There are 9 crystals of space group Cm to choose from. The aim is a Debye temperature of 655.20 K, within 20.00 K. Candidates are calculated one after the other with PET-OMat-S in UPET.

For each candidate, the volume per atom has already been calculated. We collect these values here.

| candidate | volume per atom (Å³) |
|---|---|
| VMoH | 10.6 |
| Al6Co2Ni3Cu | 12.1 |
| Zn2CdHg3Te3S3 | 29.3 |
| Si7GeSn4 | 25.4 |
| ZnCdHg3Te4Se | 33.9 |
| Al2PN | 15.0 |
| AlB4P5 | 13.3 |
| TaVP2O10 | 13.0 |
| GaIn4Sb2As3 | 31.0 |

Earlier results suggest a rule that holds for crystals of space group Cm. Where the volume per atom is larger, the Debye temperature is mostly lower. We follow this rule in choosing candidates.

1. The search starts with AlB4P5, which gives 838.95 K.
2. The result lies above the target. We therefore turn to a crystal with a larger volume per atom: Si7GeSn4, at 25.4 Å³. Its value is 327.14 K.
3. A straight line through the two latest results suggests a volume per atom of about 17.6 Å³. Since Al2PN lies nearest, at 15.0 Å³, it is calculated next. The value is 659.77 K.

The search is complete after three runs. This is the crystal sought.